Locating a crystal with a specified density of states near the Fermi level among films that contain tantalum

Target: a density of states near the Fermi level of 0.450 states/eV per atom, within 0.030 states/eV per atom, among 12 films that contain tantalum. Candidates are calculated sequentially with r2SCAN in the unnamed code. The mean nearest-neighbour distance of each candidate is known from earlier calculations and is listed below.

```
candidate,crystal structure,film,mean nearest-neighbour distance (Å)
Ta8W(100),I4/mmm,4.9 Å,2.7088
YTaC2(10-10),R-3m,3.8 Å,1.9646
TaAl5Rh4(110),P4/mmm,6.2 Å,2.5513
TaCu4Ag2Sn(100),–,"9 Å, Ta at the surface",2.6176
TiTaCN(11-20),R3m,6.1 Å,2.0476
Ta3WMo2(101),P4/mmm,6.1 Å,2.6468
TiTa3(110),Fm-3m,4.7 Å,2.6490
Ta5Nb2W7(100),–,"11 Å, Nb at the surface",2.7043
TiTaSi2Ge2(100),C2,8.5 Å,2.5309
ZrTa2C3(10-10),P-3m1,11.0 Å,2.1145
Ta2AlC(10-10),P6_3/mmc,10.6 Å,2.3019
Ti2TaBi(110),P4/mmm,12.3 Å,2.8004
```

Among films that contain tantalum, a larger mean nearest-neighbour distance has mostly gone with a higher density of states near the Fermi level in earlier results. The search uses this to decide which candidate to try.

First, ZrTa2C3(10-10) is calculated, giving 0.256 states/eV per atom.

As the value falls short of the target, a crystal with a larger mean nearest-neighbour distance is chosen next. This is Ta2AlC(10-10), at 2.3019 Å, and the result is 0.426 states/eV per atom.

The value is close enough to 0.450 states/eV per atom, so this is the crystal required.